**A target lattice parameter b among crystals of space group Fmm2 that contain arsenic**

The question now is which of 10 crystals of space group Fmm2 that contain arsenic has a lattice parameter b of 10.14 Å, to within 0.10 Å. I calculate the lattice parameter b with SevenNet-l3i5 in SevenNet 0.13.0, one candidate at a time. I already know the mean atomic mass of all candidates. Here it is:

| candidate | mean atomic mass (u) |
|---|---|
| Al3InAs2P2 | 50.9 |
| Li2Ag2Sn2Sb3As | 90.7 |
| Al2Ga2AsP3 | 45.2 |
| Al2In2AsP3 | 56.4 |
| Li2In2Sn2Sb3As | 92.1 |
| Al2Ga2As3P | 56.1 |
| Li2Hg2Sn2Sb3As | 109.3 |
| AlIn3As2P2 | 72.9 |
| Al2In2As3P | 67.4 |
| Li2Au2Sn2Sb3As | 108.5 |

I rely on a pattern seen earlier for crystals of space group Fmm2 that contain arsenic: those with a higher mean atomic mass mostly show a larger lattice parameter b.

1. For Al3InAs2P2, the first candidate, I find 8.11 Å.
2. Too low, then. I move to Li2Ag2Sn2Sb3As, whose mean atomic mass is higher at 90.7 u, and get 9.33 Å.
3. Since the value lies below the target, I choose a crystal with a higher mean atomic mass. This is Li2Au2Sn2Sb3As (108.5 u), which gives 9.83 Å.
4. The result is too low. The next candidate should have a higher mean atomic mass, so I take Li2Hg2Sn2Sb3As, with 109.3 u, and obtain 10.59 Å.

So the search finds nothing. My results, read together with the rule behind the search, put the wanted mean atomic mass between 108.5 u and 109.3 u, yet I have no untried candidate in that range. For reference, the closest value was the one for Li2Au2Sn2Sb3As, 9.83 Å.